Searching crystals that contain indium for a target mean nearest-neighbour distance

This section searches 11 crystals that contain indium for a mean nearest-neighbour distance of 2.151 Å, with a tolerance of 0.040 Å. Each candidate is calculated in turn with PET-MAD-S 1.6 using UPET. The mean atomic mass of each candidate is already known and is listed below.

\begin{tabular}{lrr}
\hline
candidate & structure & mean atomic mass (u) \\
\hline
Al2In2BN5 & R3m & 36.4 \\
InN & zinc blende & 64.4 \\
Al2GaIn2N5 & Cm & 42.3 \\
In5Sb2As2P & R3m & 99.8 \\
In2BrCl & P4/mmm & 86.2 \\
Cs2LiInBr6 & P4/mmm & 86.7 \\
AlGaIn2N4 & P2\_1 & 47.8 \\
AlIn2N3 & Cmc2\_1 & 49.8 \\
YSc3Ga3In2N9 & P31m & 43.8 \\
Ga3In3SbAs5 & Cm & 87.5 \\
Cs2InAgBr6 & Fm-3m & 96.8 \\
\hline
\end{tabular}

For crystals that contain indium, earlier results indicate that the mean atomic mass and the mean nearest-neighbour distance mostly rise together: a higher mean atomic mass tends to accompany a larger mean nearest-neighbour distance. The choice of candidates follows this. Starting with AlIn2N3, the mean nearest-neighbour distance is found to be 1.983 Å. Because the result is too low, InN is calculated next. Its mean atomic mass of 64.4 u is higher, and it yields 2.164 Å. This crystal fulfils the condition, which concludes the search.